We search 11 crystals that contain carbon for one with an elastic constant C44 of 58.38 GPa, within 4.00 GPa. One candidate at a time is calculated with MACE-MPA-0 in MACE.

The table below lists the formation energy for each candidate. These values come from earlier calculations.

\begin{tabular}{lr}
\hline
candidate & formation energy (eV/atom) \\
\hline
Hf2NbCN2 (I4mm) & -1.34 \\
Hf2Ti2CN (I-4m2) & -0.95 \\
Ta4GeSnC4 (P3m1) & 0.10 \\
Zr3CN2 (I4/mmm) & -1.52 \\
Ti3Ta3Al2C4 (P-3m1) & -0.72 \\
TaSnC2 (P-4m2) & 0.42 \\
TaWC2 (P4/mmm) & -0.20 \\
Nb6AlSnC2 (Fm-3m) & -0.31 \\
Zr3Ta2CrC6 (P3m1) & -0.63 \\
NbVSiC (R3m) & -0.47 \\
NbWSiC (P4/mmm) & 0.38 \\
\hline
\end{tabular}

Earlier results for crystals that contain carbon show that those with a higher formation energy mostly have a lower elastic constant C44. This rule guides the choice of the next candidate. We start with Hf2Ti2CN, which gives 92.38 GPa. The result is above the target. The next choice is a crystal with a higher formation energy: NbVSiC, at -0.47 eV/atom. It gives 60.34 GPa. No further crystals need to be checked, because this result is within the tolerance. This crystal is the one that was looked for.